At which pressure does the mean nearest-neighbour distance of SiGeO4 (P321) come to 1.643 Å, within 0.001 Å? Runs with SCAN in VASP 6.6.1 were made to find out. Only the settings 0, 3, 6 and 9 GPa were available for the runs.

A first run at 0 GPa gave 1.657 Å.

The value so far was too high. Since pressure usually brings the atoms closer together, the next run used 3 GPa, which gave 1.650 Å.

From the last two runs, a linear estimate pointed to about 6.0 GPa. At 6 GPa, the nearest setting available, the result was 1.643 Å.

This was close enough to 1.643 Å, and the search was closed after three runs.